Goal: a density of 5.521 g/cm³ (within 0.010 g/cm³) for ZnTe (P6_3mc), reached by changing the biaxial strain in the (0001) plane. Calculations were done with Stillinger-Weber in LAMMPS 22 Jul 2025. The possible settings were -2, -1, 0, +1 and +2 %, and runs were restricted to these.

The search began at 0 %. The result was 5.644 g/cm³. Because stretching a crystal usually lowers its density and the last result was too high, the next setting followed directly: +1 %. Its run gave 5.582 g/cm³.

A straight line through the last two runs reached the target at about +2.0 %. The nearest available setting was +2 %, which gave 5.522 g/cm³. The value was within the tolerance, so we stopped after three runs.